Fe2CoNi (Pmma): the share of Ni replaced by Pd required for a given lattice parameter b

What share of Ni replaced by Pd brings the lattice parameter b of Fe2CoNi (Pmma) to 3.630 Å, within 0.004 Å? This was settled by calculations with EAM, using LAMMPS. The settings at which runs are possible are limited to 0, 25, 50 and 75 %.

First, a run at 50 % was made, giving 3.621 Å. Too low a value was obtained, and one run does not show which way to go. A second run at 0 % gave 3.595 Å.

From a straight line through the last two runs, the target is expected at about 67 %. The closest available setting is 75 %, and it gave 3.640 Å. Neither 50 % nor 75 % gives a result within the tolerance, although the target of 3.630 Å lies between their results and no available setting lies between them. The closest value, 3.621 Å, was obtained with 50 %. The target would be reached at about 62 % on a straight line between the two.